## Finding the number of layers that gives WS2 (P6_3/mmc) a chosen ionisation energy

This search uses r2SCAN+D3(BJ) in VASP to find the number of layers at which WS2 (P6_3/mmc) reaches an ionisation energy of 5.29 eV within 0.02 eV. Keep in mind that the search is limited to the settings 1, 2, 3 and 4 layers, because runs can only be carried out at these.

A first run at 3 layers returns 5.34 eV. We are above the target. To learn which way to go, we need a second run, and at 2 layers it gives 5.47 eV. We stepped the wrong way. Going the other way, to 4 layers, gives 5.29 eV. This meets the target within the tolerance, and the search stops here. All together, three runs were made.

To see the runs side by side, the table below gives each of them in the order it was carried out.

<table>
<tr><th>layers</th><th>ionisation energy (eV)</th></tr>
<tr><td>3</td><td>5.34</td></tr>
<tr><td>2</td><td>5.47</td></tr>
<tr><td>4</td><td>5.29</td></tr>
</table>